Goal: find the pressure at which ZnSiBiP (R3m) has a mean nearest-neighbour distance of 2.4374 Å, within 0.0010 Å. We use PBE calculations in VASP. The data set covers 0, 0.5, 1, 1.5 and 2 GPa and no other settings.

At 0 GPa, the first run gives 2.4564 Å. So far the result is too high. We know that pressure usually brings the atoms closer together. This points to 1 GPa, which gives 2.4416 Å. By a straight line through the last two points, the target lies at about 1.28 GPa. Nearest setting: 1.5 GPa. Result: 2.4345 Å. The search ends without a match. The target, 2.4374 Å, falls between the results for 1 GPa and 1.5 GPa. These are neighbouring settings, but neither is close enough. 1.5 GPa comes closest, at 2.4345 Å. Linear interpolation puts the target near 1.30 GPa.